Among 8 crystals of space group R3c, I looked for a lattice parameter c of 14.40 Å to within 0.10 Å, calculating one candidate at a time with r2SCAN+D3(BJ)-ATM in the unnamed plane-wave code. Each candidate's mean atomic mass was available before the search:

```
candidate  mean atomic mass (u)
LiTaS3                    56.81
ScInO3                    41.55
ScGaO3                    32.54
ZnGeO3                    37.20
LiTaSe3                   84.96
LiTaO3                    47.18
ZnSiO3                    28.29
ScAlO3                    23.99
```

For crystals of space group R3c, earlier results show a clear tendency: a higher mean atomic mass mostly comes with a larger lattice parameter c. I let this guide the choice.

The search opens with ZnSiO3, whose lattice parameter c turns out to be 12.32 Å. That is too low, so next comes a crystal with a higher mean atomic mass: LiTaS3, with 56.81 u. It gives 16.73 Å. By a straight line through the last two points, the target should lie at a mean atomic mass near 41.74 u. I chose ScInO3 (41.55 u) and got 14.42 Å. That meets the target of 14.40 Å, so this crystal is the one.